### A target band gap among crystals of space group Cmcm

This part records a search among 14 crystals of space group Cmcm for a band gap of 0.9 eV, within 0.2 eV. Each candidate was calculated on its own with LAK in VASP. I took the crystal structures as relaxed with PBE and did not relax them again. Here are the candidates with their mean atomic mass, which I had before the search.

| candidate | mean atomic mass (u) |
|---|---|
| AgBF4 | 32.4 |
| ZrCuAgS3 | 59.8 |
| NaBF4 | 18.3 |
| NiCu2Sn | 76.1 |
| NiAgAu2Sn2 | 133.0 |
| FeNi2 | 57.7 |
| SrCaTi2O6 | 31.9 |
| KZrAuS3 | 70.6 |
| MgZr2O5 | 35.8 |
| MgAg2 | 80.0 |
| CuAgAu2Sn2 | 133.8 |
| ZnSn2O5 | 47.8 |
| MgHf2O5 | 57.7 |
| Li | 6.9 |

In my earlier results for crystals of space group Cmcm, those with a higher mean atomic mass mostly have a smaller band gap. I used this to guide the choice, but only within crystals of space group Cmcm.

The first candidate was CuAgAu2Sn2. Its band gap came out as 0.0 eV.

To bring the value up, I turned to a crystal with a lower mean atomic mass. That was NiAgAu2Sn2, at 133.0 u, which gave 0.0 eV.

Since the result was too low, the next candidate needed a lower mean atomic mass. I chose MgAg2, with 80.0 u, and got 0.0 eV.

Too low. I picked KZrAuS3 next, with a lower mean atomic mass of 70.6 u, and obtained 1.0 eV.

This crystal is the one I was looking for, so the search ends here.